Using r2SCAN+D3(BJ) in the unnamed plane-wave code, we calculate the minimum direct gap of 11 crystals of three elements one by one until one comes within 0.09 eV of 2.75 eV.

For each candidate, the formation energy is already known from earlier calculations:

| candidate | structure | formation energy (eV/atom) |
|---|---|---|
| Mo2Se3S | P-3m1 | -0.822 |
| InBiTe3 | R3m | -0.320 |
| Sc4In3N7 | C2/m | -1.278 |
| Te6H2C7 | P-1 | 0.634 |
| Na6CdCl8 | Fm-3m | -2.017 |
| BiAsTe3 | C2/m | -0.094 |
| Sc2Zr2O7 | Fd-3m | -3.582 |
| Ba3MoO6 | C2/m | -2.830 |
| Al8Se5S3 | P3m1 | -0.897 |
| Bi4Te3S3 | P2/m | -0.337 |
| CeTeO | half-Heusler | -1.351 |

In earlier results for crystals of three elements, the crystals with a smaller minimum direct gap were mostly the ones with a higher formation energy, so we use the formation energy to guide the search.

1. The first candidate is Te6H2C7, and its minimum direct gap comes out as 0.57 eV.
2. Too low, so the next candidate should have a lower formation energy. We take Sc4In3N7 (-1.278 eV/atom) and get 1.30 eV.
3. To bring the value up, we choose a crystal with a lower formation energy, namely Ba3MoO6 (-2.830 eV/atom). The result is 2.77 eV.

This is close enough to the target of 2.75 eV, so the search ends with this crystal after three runs.